The question is which of 14 crystals that contain aluminium has a band gap of 3.437 eV, within 0.200 eV. The band gap is calculated for one candidate at a time with HSE06 in VASP. The crystal structures had previously been relaxed with PBE. The candidates are listed below with their mean atomic mass, which is known beforehand.

```
candidate    structure  mean atomic mass (u)
YScAl2N4            Pm                    30
MgAlGaO4           R3m                    26
NbAlO4            Cmmm                    31
Al2GaInAsP3       Ima2                    51
AlGa4N5          I-4m2                    38
AlInBN3           P3m1                    32
Al2GaP3           P3m1                    36
AlGaPN             R3m                    35
LaLuAl2O6         Imm2                    46
Al5Sb2P3           R3m                    47
AlF3         ReO3 type                    21
TaAlFe2        Heusler                    80
Al2InBN4            Pm                    29
ScAlP2            P3m1                    33
```

In earlier results for crystals that contain aluminium, the mean atomic mass and the band gap mostly move in opposite directions, a higher mean atomic mass corresponding to a smaller band gap. This trend directs the search.

The first calculation, for Al2GaP3, yields a band gap of 2.302 eV. The value lies below the target. Choosing a lower mean atomic mass, the next candidate is Al2InBN4 at 29 u, giving 3.413 eV. Since this crystal matches the target of 3.437 eV, the search concludes with it.